At which biaxial strain in the (010) plane does the density of Al2In2Bi3P (Pmm2) reach 6.235 g/cm³, within 0.020 g/cm³? This question is answered by calculations with PBEsol in VASP 6.6.1. The setup permits calculations at -2.4, -1.2, 0, +1.2 and +2.4 %, and no other values can be chosen.

A first calculation is made at +2.4 %. The result is 6.058 g/cm³. It is known that stretching a crystal usually lowers its density. With the present value too low, the search therefore continues with 0 %, and the result is 6.236 g/cm³. This result lies within the tolerance of the target, and the search ends here.